# Ta5N6 (P6_3/mcm): biaxial strain in the (0001) plane for a specified strain normal to the plane

At which biaxial strain in the (0001) plane does Ta5N6 (P6_3/mcm) have a strain normal to the plane of −1.3 %, within 0.1 %? This is determined with PBEsol calculations in VASP. The answer must come from runs at -2, -1, +1 and +2 %, since these are the only settings that can be computed.

A first calculation at −1 % yields 0.7 %. The current value is too high, and a crystal that is stretched in a plane usually gets thinner across it. The search therefore moves to +1 %. The result there is −0.7 %. A straight line through the last two runs reaches the target near +1.9 %. The nearest available setting, +2 %, gives −1.3 %. With this result inside the tolerance, the search ends. It took three runs.